Our goal here is a band gap of 1.522 eV for KMgSb (P4/nmm), within 0.060 eV. We vary the share of Sb replaced by P and calculate each setting with rev-vdW-DF2 in CP2K. We don't relax the structures in these runs. That step uses PBEsol, a different method, and happens first. The runs are limited to 0, 25, 50 and 100 %, and nothing in between.

Our first try is at 25 %, and it comes out at 1.175 eV. We need a higher value but can't tell the direction from one run, so we check 50 %. It gives 1.337 eV. Fitting a straight line to the last two results, we land at roughly 79 %. The closest setting is 100 %, and there we get 1.652 eV. The target of 1.522 eV falls between the results for 50 % and 100 %, two neighbouring settings, but neither result lands within the tolerance. The closer one is 100 %, at 1.652 eV. If we draw a straight line between the two results, it reaches 1.522 eV at about 79 %.